Calculations with PET-OMAD-S in UPET are made one candidate at a time to find which of 12 crystals of space group P3m1 that contain selenium has a density of 5.87 g/cm³, within 0.09 g/cm³. Known values of mean atomic mass for all candidates are given below.

```
candidate     mean atomic mass (u)
Mg4TeSe2S                    51.85
Cd4Hg2Se5S                  106.48
Mg2Cd4Te3Se3                 93.16
CdHg3Se2S2                  117.03
CdHgSeS                     106.01
ZnCd2PbSe4                  101.66
PtTeSe                      133.88
ZnCd3Hg2Se5S                102.56
MgCd2Se3                     81.01
Zn3Hg3Te5Se                 126.24
Cd3HgTeSe3                  112.79
Cd3SeS2                      80.05
```

As a guide, earlier data on crystals of space group P3m1 that contain selenium show that the density is mostly higher for those whose mean atomic mass is higher.

1. The search starts with Mg4TeSe2S, which gives 3.21 g/cm³.
2. The result is too low. The next candidate, Mg2Cd4Te3Se3, has a higher mean atomic mass (93.16 u) and gives 5.05 g/cm³.
3. A linear estimate based on the last two results points to a mean atomic mass of about 111.57 u, and Cd3HgTeSe3, the nearest remaining candidate at 112.79 u, yields 6.30 g/cm³.
4. The linear estimate from the last two results is a mean atomic mass of about 106.04 u. CdHgSeS, with 106.01 u, is the nearest remaining candidate. Its result is 6.59 g/cm³.
5. With CdHgSeS, the result moved away from the target instead of toward it. The mean atomic mass evidently does not account for everything, and the search continues. Since the value exceeds the target, a crystal with a lower mean atomic mass is chosen next. This is ZnCd2PbSe4, at 101.66 u, which gives 5.88 g/cm³.

The search ends here, since this crystal meets the target within the tolerance.